Which of 14 crystals that contain phosphorus has a Young's modulus of 17.83 GPa, within 3.00 GPa? We calculate the Young's modulus candidate by candidate with PET-OMAD-S in UPET.

Earlier calculations give the mean nearest-neighbour distance for every candidate, as the following table shows.

```
candidate      structure  mean nearest-neighbour distance (Å)
Ga4In2SbAs3P2         P1                               2.4328
K4CdAsP              R3m                               2.9276
Al5As2P2N            R3m                               2.2467
AlGa4P5              R3m                               2.3562
In2AsP               R3m                               2.5688
InP             P4_2/mnm                               2.5261
AlGa2InP4          P-4m2                               2.3876
In8Sb4As3P          P3m1                               2.6614
Mg6SbAsP2           C2/m                               2.6057
Mg2CdPI2Cl        P4/mmm                               2.8078
Li4Zn4AsP3         P-43m                               2.4705
AlGaIn4As5P           Cm                               2.5237
BaPd2P2           I4/mmm                               2.5928
AlGa3InP5            R3m                               2.3723
```

Among crystals that contain phosphorus, a larger mean nearest-neighbour distance has mostly gone together with a lower Young's modulus in earlier results, and the search makes use of this.

For AlGa4P5, the first candidate, we obtain a Young's modulus of 111.98 GPa.

This is too high, so we take a crystal with a larger mean nearest-neighbour distance next: K4CdAsP, whose mean nearest-neighbour distance is 2.9276 Å. It gives 19.61 GPa.

With its value inside the tolerance around the target of 17.83 GPa, this crystal completes the search after two runs.